Which of the 13 crystals that contain niobium has a density of states near the Fermi level within 0.03 states/eV per atom of 0.52 states/eV per atom? I calculated the candidates in turn with optB86b-vdW, using VASP. The crystal structures had been relaxed with r2SCAN before these calculations. Below, the candidates are listed with their mean atomic mass, known in advance.

```
candidate  structure  mean atomic mass (u)
TaNbWC3         P3m1                  82.3
NbMo2CN2        I4mm                  54.1
Nb2Mo3          C2/m                  94.7
NbN         wurtzite                  53.5
Sr2NbFeO6     P4/mmm                  42.0
Ti2NbCN2        I4mm                  38.1
Ta2Nb3N5        C2/m                  71.1
Nb2InC      P6_3/mmc                  78.2
TaNbAs2         R-3m                 105.9
Nb5Co4W       P4/mmm                  88.4
Nb2MoSi6        C222                  50.0
Nb6AlPb         Pm-3                  99.0
Nb3VC2N2         R3m                  47.7
```

The choice of the next candidate is guided by earlier results for crystals that contain niobium, in which a higher mean atomic mass mostly coincided with a higher density of states near the Fermi level. The first candidate is Nb5Co4W, with a calculated density of states near the Fermi level of 1.13 states/eV per atom. Since the result is above the target, I chose a crystal with a lower mean atomic mass, namely Nb3VC2N2 (47.7 u), which gave 0.53 states/eV per atom. That matches the target of 0.52 states/eV per atom, so this crystal is the one looked for.